The aim is to find, among 10 crystals that contain zinc, one with an effective electron mass of 0.104 mₑ to within 0.020 mₑ. Each candidate was calculated in turn with PBE in ABINIT. For each candidate, the band gap from earlier calculations is as follows:

```
candidate	structure	band gap (eV)
ZnPbS2	P-4m2	0.814
ZnCd3Se4	Cm	0.598
MgZnCd6Se5S3	Cm	0.829
Zn6Se5S	P3m1	1.231
ZnS	zinc blende	2.020
NaZnF3	cubic perovskite	3.430
MgZnSe2	P3m1	1.574
MgZn2SeS2	P3m1	1.592
MgZnF4	I4_1md	4.610
ZnCO3	R-3c	3.653
```

Among earlier results for crystals that contain zinc, those with a larger band gap mostly have a larger effective electron mass, which guides the choice here.

The search starts with NaZnF3, giving 0.463 mₑ. Too high. A smaller band gap should help, so Zn6Se5S (1.231 eV) comes next, giving 0.107 mₑ. That identifies the crystal sought, and no further candidates are needed.